## Si5SnC6 (Cm): finding the share of Si replaced by Ge that gives the wanted density

Here we look for a share of Si replaced by Ge that brings the density of Si5SnC6 (Cm) to 4.40 g/cm³. The tolerance is 0.10 g/cm³. The runs use GFN1-xTB in tblite 0.8.0. Keep the available settings in mind. They are 0, 20, 60, 80 and 100 %, and nothing in between.

First run: at 60 %, we get 5.33 g/cm³. That is too high. One run does not tell us which way to go, so we try a second setting, 100 %. It gives 6.12 g/cm³. A straight line through the last two runs reaches the target at about 13 %. The nearest available setting is 20 %. It gives 4.45 g/cm³. The search ends here, after three runs, since this result meets the target within the tolerance.